## Density among crystals that contain arsenic

Which of 9 crystals that contain arsenic has a density of 5.00 g/cm³, within 0.10 g/cm³? The density is calculated for one candidate at a time, with LDA in the unnamed code.

The table below gives the known mean atomic mass of each candidate.

| candidate | mean atomic mass (u) |
|---|---|
| AlBAsN (P-6m2) | 31.68 |
| Al2InBAs4 (R3m) | 59.91 |
| GaInAs2 (P3m1) | 83.60 |
| NiSiAs (half-Heusler) | 53.90 |
| Ga5As3P2 (R3m) | 63.53 |
| In5As3P2 (R3m) | 86.08 |
| Al5As3P2 (R3m) | 42.16 |
| Ga2AgAs2 (Cmmm) | 79.43 |
| Ga2In3As2P3 (Imm2) | 72.67 |

Earlier results for crystals that contain arsenic show that a higher mean atomic mass mostly goes with a higher density. We use this to choose.

Start with Ga2AgAs2. The result is 7.13 g/cm³. Too high. Next is Al5As3P2, whose mean atomic mass is lower (42.16 u). The result is 3.28 g/cm³. A straight line through the last two results puts the target at a mean atomic mass of about 58.81 u. Of those left, Al2InBAs4 comes nearest, with 59.91 u. It gives 4.68 g/cm³. From the last two results, a straight line points to a mean atomic mass near 63.97 u. Ga5As3P2 is nearest among the rest, at 63.53 u. It gives 5.02 g/cm³. So this is the crystal we wanted. It meets 5.00 g/cm³.